The question is at which thickness of a film with (11-20) faces the density of states near the Fermi level of TaNbN2 (P-6m2) reaches 0.37 states/eV per atom, within 0.02 states/eV per atom. It is answered by PBE calculations in CP2K. Prior to these calculations, the structures were relaxed with PBEsol. The runs are restricted to 4.4, 5.9, 7.4 and 8.9 Å.

The first run is made at 7.4 Å, and 0.46 states/eV per atom is obtained.

This is too high, and with one run it is not yet known which way to go. A second run is made at 8.9 Å, giving 0.36 states/eV per atom.

This result is accepted, as it falls within the tolerance of the target. The search required two runs.